# The effective electron mass of Zr3SiO8 (P-43m) as we varied the strain along [110] under uniaxial stress

The question was at which strain along [110] under uniaxial stress the effective electron mass of Zr3SiO8 (P-43m) would reach 2.80 mₑ, within 0.03 mₑ, and we answered it with GLLB-SC calculations in GPAW 26.7.0. We did not relax the structures in these runs. That had been done beforehand with r2SCAN. Only the settings 0, +1.2, +2.4 and +3.6 % are admissible for the calculations.

We started at 0 % and got 3.45 mₑ. That first run, at the outermost setting, gave a value that was too high. Nothing lay past it, so we went the other way to +2.4 %, and the result was 2.88 mₑ.

The last change helped but fell short, so the next run went further, at +3.6 %, and gave 2.78 mₑ. That fell inside the tolerance, and we were done after three runs. By interpolation between the runs, the setting for exactly 2.80 mₑ was about +3.36 %.